I wanted to find, among 15 crystals that contain barium, one with a formation energy of −3.44 eV/atom give or take 0.10 eV/atom. Each candidate was calculated in turn with r2SCAN in GPAW 26.7.0. Earlier calculations give the volume per atom of each candidate, listed in the table below.

| candidate | structure | volume per atom (Å³) |
|---|---|---|
| Ba2ScTaO6 | Pmm2 | 14.130 |
| BaO | NiAs type | 20.882 |
| BaSb | P-6m2 | 43.858 |
| Ba3PbO | Pm-3m | 33.453 |
| BaAs2 | P6/mmm | 28.829 |
| BaSc2B2O7 | R32 | 17.776 |
| BaSi2 | CdI2 type | 25.738 |
| BaNa3LuSe4 | P-43m | 33.254 |
| BaSn2PbO6 | Amm2 | 13.885 |
| Ba2BrN | R-3m | 29.680 |
| BaHfSO2 | P4/mmm | 18.174 |
| BaSr2Sn3O9 | P4/mmm | 13.579 |
| Ba7Sr | Fm-3m | 65.784 |
| BaSrTi2O6 | Fm-3m | 12.439 |
| Ba2SrSi6N2O12 | P3 | 13.564 |

I chose the next candidate using a trend from earlier results: for crystals that contain barium, a larger volume per atom mostly means a higher formation energy. The first candidate is BaHfSO2, and its formation energy comes out as −2.98 eV/atom. Since the value is too high, the next choice is BaSrTi2O6, whose volume per atom is smaller at 12.439 Å³. The result is −3.39 eV/atom. That matches −3.44 eV/atom, so this is the crystal I was after, found in two runs.